# Pressure as a means of setting the lattice parameter a of SiO2 (Fd-3m)

The question taken up next concerns SiO2 (Fd-3m): which pressure gives it a lattice parameter a of 7.413 Å, to within 0.004 Å? It is settled by calculations with PBEsol in VASP 6.6.1. Calculations are available at 0, 1.5, 3 and 4.5 GPa and at no other settings.

Starting at 4.5 GPa gives a value of 7.365 Å.

With the current result too low, the next step follows from the fact that pressure usually shortens the lattice parameters. That step is 1.5 GPa, and its value is 7.411 Å.

Since this falls within the tolerance, the search is complete.